The task: among 10 crystals that contain zirconium, find one with a Young's modulus of 237.0 GPa, within 4.0 GPa. Each candidate takes a WC calculation in SIESTA 5.4.2, run one after another.

From earlier calculations we already know the formation energy for each candidate:

| candidate | formation energy (eV/atom) |
|---|---|
| MgZrN2 (R-3m) | -1.7266 |
| Sr2ZrPbO6 (P4/mmm) | -2.5593 |
| ZrRuTe (half-Heusler) | -0.6752 |
| ZrAs (P6_3/mmc) | -1.2317 |
| Zr2N2O (I4/mmm) | -2.3769 |
| Ba2ZrPbO6 (P4/mmm) | -2.6686 |
| ZrAs (rock salt) | -1.1714 |
| Ba2ZrSnO6 (Fm-3m) | -2.9352 |
| Sr3ZrTi2O9 (P-3m1) | -3.4387 |
| BaZrO3 (cubic perovskite) | -3.5360 |

We can use a trend from earlier results: in crystals that contain zirconium, a higher formation energy usually comes with a lower Young's modulus.

The calculation for Sr3ZrTi2O9, the first candidate, gives 272.7 GPa.

The result is above the target, so we move to a higher formation energy. The crystal Ba2ZrSnO6, at -2.9352 eV/atom, gives 238.3 GPa.

This is the crystal we were looking for.